This search determined the strain along [001] under uniaxial stress at which the density of Sr2TiBr2N2 (I4/mmm) equalled 5.054 g/cm³ within 0.007 g/cm³, using PBEsol in GPAW 26.7.0. Only the settings -1.6, -0.8, 0, +0.8 and +1.6 % were open to calculation.

The search began at 0 %, where the calculation gave 4.986 g/cm³. −1.6 % was tried next and gave 5.056 g/cm³. It had been chosen because the value was too low and because stretching a crystal usually lowers its density. The result lay within the tolerance around the target of 5.054 g/cm³, so no further run was made.